We look for a crystal with a Sommerfeld coefficient of 0.85 mJ/(K²·mol of atoms), allowing 0.20 mJ/(K²·mol of atoms), among 8 crystals that contain sulfur. One candidate at a time is calculated with PBEsol+DMFT in w2dynamics. The crystal structures were relaxed beforehand with rVV10, a different method from the one used for the values here. The calculations assume a paramagnet at 600 K.

Previous calculations provide the maximum instantaneous d-shell moment of each candidate. They are listed in the table below.

```
candidate  structure  max. instantaneous moment of a d shell (μB)
Ga2CuS4        P-3m1                                          0.5
HfVSe2S2       P-3m1                                          2.0
NbPt2S6         C2/m                                          1.7
HfVS4          P-3m1                                          1.9
HfVSe2S2        P3m1                                          2.0
VS2           P6_3mc                                          1.8
ZrVS4          P-3m1                                          1.9
TiVS4          P-3m1                                          1.9
```

For crystals that contain sulfur, previous results suggest a simple guide: where the maximum instantaneous d-shell moment is larger, the Sommerfeld coefficient is mostly larger as well. The candidates are picked with this in mind.

The search starts with VS2, which gives 3.08 mJ/(K²·mol of atoms).

Since the result lies above the target, we turn to a crystal with a smaller maximum instantaneous d-shell moment. This is NbPt2S6, at 1.7 μB, and it gives 1.87 mJ/(K²·mol of atoms).

That is too high, so the next candidate has a smaller maximum instantaneous d-shell moment: Ga2CuS4, with 0.5 μB. It gives 0.95 mJ/(K²·mol of atoms).

At 0.95 mJ/(K²·mol of atoms), the value for Ga2CuS4 is close enough to 0.85 mJ/(K²·mol of atoms), so the search is complete after three runs.